To find which of 12 crystals that contain cadmium reaches an elastic constant C11 of 57 GPa within 1 GPa, candidates are calculated in turn with PBE+D3(BJ) in the unnamed plane-wave code. The table below gives the mean nearest-neighbour distance of each candidate, taken from earlier calculations.

```
candidate	structure	mean nearest-neighbour distance (Å)
CdSe	rock salt	2.827
CdPbI4	P3m1	3.121
CdSe	P4/nmm	2.730
Cd2AsCl	R3m	2.615
ZnCd3Br2Cl6	P3m1	2.638
Cd2BiCl	R3m	2.829
CdCl2	R-3m	2.652
Cd2BrCl3	P3m1	2.680
MgCdPI	P3m1	2.560
Cd2PCl	R3m	2.538
CdPbI4	R-3m	3.122
Zn3CdBr2Cl6	P3m1	2.548
```

The search is guided by a trend seen in earlier results for crystals that contain cadmium, where a larger mean nearest-neighbour distance mostly comes with a lower elastic constant C11. Starting with Zn3CdBr2Cl6, we obtain 62 GPa. To bring the value down toward the target, we move to a larger mean nearest-neighbour distance with Cd2AsCl, whose mean nearest-neighbour distance is 2.615 Å. Its result is 60 GPa. A straight line through the last two results puts the target at a mean nearest-neighbour distance of about 2.716 Å. Of the candidates left, CdSe (P4/nmm) (2.730 Å) comes nearest, and it gave 58 GPa. This crystal meets the requirement, and the search is complete after three runs.